For Si (diamond), the shear strain between [110] and [001] that gives a band gap of 0.332 eV, within 0.010 eV, is sought here with PBEsol in Quantum ESPRESSO 7.5. Calculations can be carried out only at the following settings: 0, +1.12, +2.25 and +3.38 %.

A first run at 0 % yields 0.466 eV. With the first run at the end of the available range and its result too high, all remaining candidates lie on one side. +2.25 % is tried next and gives 0.336 eV. That result lies within the tolerance, so the search stops here after two runs.